Adjusting the share of In replaced by Al to obtain a target mean nearest-neighbour distance for In2CuAuTe4 (I-4)

Calculations with PBEsol in VASP 6.6.1 were used to establish the share of In replaced by Al at which In2CuAuTe4 (I-4) attained a mean nearest-neighbour distance of 2.624 Å, with a tolerance of 0.002 Å. The grid of settings comprised 0, 25, 50, 75 and 100 % only.

The first run, at 75 %, gave 2.607 Å. The value was too low. To establish which way to proceed, a second run was carried out at 25 %, with the result 2.629 Å. Since the results at 25 % and 75 % bracketed the target, 50 % was chosen next and gave 2.623 Å. With this result inside the tolerance, the search ended. Between the runs, interpolation gave about 45.8 % as the setting for exactly 2.624 Å.

The table below lists the complete set of runs, ordered as they were carried out.

```json
[
  {"share replaced (%)": 75, "mean nearest-neighbour distance (Å)": 2.607},
  {"share replaced (%)": 25, "mean nearest-neighbour distance (Å)": 2.629},
  {"share replaced (%)": 50, "mean nearest-neighbour distance (Å)": 2.623}
]
```